### Finding the share of Cd replaced by Mg that gives Cd6Te5Se (P31m) the wanted mean nearest-neighbour distance

For Cd6Te5Se (P31m), I'm looking for the share of Cd replaced by Mg that gives a mean nearest-neighbour distance of 2.728 Å ± 0.002 Å, using PET-OMat-S in UPET. For this check, the available settings are 0, 16.7, 50, 83.3 and 100 %, so the answer has to come from one of those.

Run 1 at 0 % comes out at 2.795 Å. First run: an extreme setting, and the value is too high. There is nothing further out in that direction, so the search moves the other way. 16.7 % gives 2.774 Å. Drawing a straight line through the last two results puts the target near 53 %. I ran the nearest setting, 50 %, and got 2.751 Å.

The last two runs, joined by a straight line, hit the target at roughly 83 %. 83.3 % is the nearest setting I can use, and it gives 2.735 Å. A straight line through the last two runs reaches the target at about 98 %. The nearest available setting is 100 %, which gives 2.729 Å. This one is inside the tolerance, and the search ends with five runs.